At which pressure does the longitudinal speed of sound of CdS (wurtzite) come to 4.425 km/s, within 0.010 km/s? I answered this with calculations using PBEsol in VASP. Only 0, 1.5, 3, 4.5 and 6 GPa can be used as settings.

At 0 GPa, the first calculation yields 4.187 km/s. The value from the first run, taken at an end of the range, was too low. The settings left to try all lie on the same side of it. Of these, 3 GPa is next, with a result of 4.322 km/s.

The change was in the right direction but too small. Going further, to 4.5 GPa, gives 4.381 km/s. Drawing a straight line through the two most recent results puts the target at roughly 5.6 GPa. The nearest setting I can use is 6 GPa. It gives 4.426 km/s. This is within the tolerance of the target, so I stopped the search here.